I was looking for one among 15 crystals that contain iron with a formation energy of 0.28 eV/atom, to within 0.04 eV/atom. Each candidate was calculated in turn in GPAW using PBE.

I started from the mean nearest-neighbour distance values that earlier calculations had produced for the candidates:

| candidate | mean nearest-neighbour distance (Å) |
|---|---|
| FeCo4 (Immm) | 2.488 |
| Fe2BiP (P-6m2) | 2.418 |
| FePd (P4/mmm) | 2.691 |
| FeSi (NiAs type) | 2.371 |
| AlFeBiAsO6 (R3) | 1.897 |
| Fe2NiRuB2 (Fmm2) | 2.190 |
| Mn3FeRu2As3 (Amm2) | 2.478 |
| AlFe2B2 (Cmmm) | 2.015 |
| FeNiPtMo (P4mm) | 2.605 |
| FeBiTe3 (cubic perovskite) | 2.790 |
| FeCoPd2 (I-4m2) | 2.676 |
| AlFe3Mo3Ge (Pm) | 2.594 |
| Fe5Pt2Ru (Cmmm) | 2.630 |
| GaFe2B2 (Cmmm) | 2.017 |
| Al3Fe3Se4O4 (R3m) | 2.093 |

I relied on a trend seen in earlier results for crystals that contain iron: a larger mean nearest-neighbour distance mostly came with a higher formation energy.

1. The search began with Fe2NiRuB2, for which I got −0.18 eV/atom.
2. Too low, so I moved to a larger mean nearest-neighbour distance and tried Mn3FeRu2As3, whose mean nearest-neighbour distance is 2.478 Å. The result was −0.17 eV/atom.
3. The result fell short, so the next pick was FeBiTe3, which has a larger mean nearest-neighbour distance (2.790 Å). That gave 0.29 eV/atom.

With 0.29 eV/atom, FeBiTe3 met the target, and I stopped there after three runs.